To find, among 11 films that contain lithium, the one with an ionisation energy of 5.190 eV, within 0.200 eV, I calculated the candidates one by one using HSE06@PBE in GPAW. The geometries come from an earlier relaxation with PBEsol, not from these calculations.

From earlier calculations, the band gap of each candidate is already known, as the table below shows.

| candidate | crystal structure | film | band gap (eV) |
|---|---|---|---|
| LiYS2(11-20) | R-3m | 5.8 Å | 2.4 |
| Li5BrCl4(010) | Immm | 10.3 Å | 6.0 |
| LiZnPS4(100) | I-4 | 5.7 Å | 3.9 |
| LiAsSe2(110) | C2/m | 16.2 Å | 0.5 |
| Li2SnN2(10-11) | P-3m1 | 7.5 Å | 1.9 |
| LiF(001) | rock salt | 10.0 Å | 8.7 |
| LiAlS2(11-20) | P3m1 | 11.3 Å | 3.5 |
| LiC(010) | Immm | 21.7 Å | 4.0 |
| LiTaO3(11-20) | R3c | 7.7 Å | 4.9 |
| LiNbO3(11-20) | R-3 | 10.4 Å | 5.7 |
| CaLiP(10-10) | P-62m | 12.0 Å | 1.6 |

Earlier results for films that contain lithium show that those with a larger band gap mostly have a higher ionisation energy, and I used this to guide the choice.

1. The search began with LiZnPS4(100), at 7.078 eV.
2. To bring the value down, the next candidate needed a smaller band gap, so I took CaLiP(10-10) (1.6 eV), which gave 3.294 eV.
3. From a straight line through the last two results I estimated a band gap of about 2.8 eV, and LiYS2(11-20), at 2.4 eV, was the closest one still untried. Its result was 5.067 eV.

This is therefore the crystal the search was meant to find, reached after three runs.